We looked for the biaxial strain in the (100) plane at which HfSn3S8 (C2/m) has a volume per atom of 22.060 Å³, to within 0.020 Å³, using MACE-MPA-0+D3(BJ) in MACE. Only the settings 0, +0.5, +1 and +1.5 % were available for the runs.

We started at +0.5 %, which gave 22.187 Å³. Because stretching a crystal usually gives it more volume and the last result was too high, the next setting followed directly: 0 %. Its run gave 22.058 Å³. With that, the target was met and the search was closed.